### Finding the strain along [111] under uniaxial stress at which Al2Au (antifluorite) reaches a target transverse strain

We seek the strain along [111] under uniaxial stress at which the transverse strain of Al2Au (antifluorite) reaches 0.14 % within 0.03 %, using calculations with optB88-vdW in SIESTA. The accessible settings are limited to -1, -0.5, +0.5 and +1 %.

At +1 %, the first run yields -0.27 %. As a crystal that is stretched in one direction usually shrinks across it and the result so far is too low, the search moves to +0.5 %, giving -0.13 %. A straight line through the last two runs reaches the target at about -0.46 %. The nearest available setting, -0.5 %, gives 0.13 %. This lies within tolerance, so the search stops after three runs.